The volume per atom of Mg3Sb2 (C2/m) is to reach 22.29 Å³, within 0.20 Å³, by a suitable choice of share of Sb replaced by As. Calculations with PBEsol in VASP find it. The available settings are limited to 0, 25, 50, 75 and 100 %.

Start at 100 %: the result is 21.02 Å³. Too low already at the end setting: this leaves only the settings on one side. Trying 50 % next gives 23.52 Å³.

A linear estimate gives about 75 %. The nearest setting that can be run is 75 %. It gives 22.21 Å³. This matches 22.29 Å³ within the tolerance, which ends the search.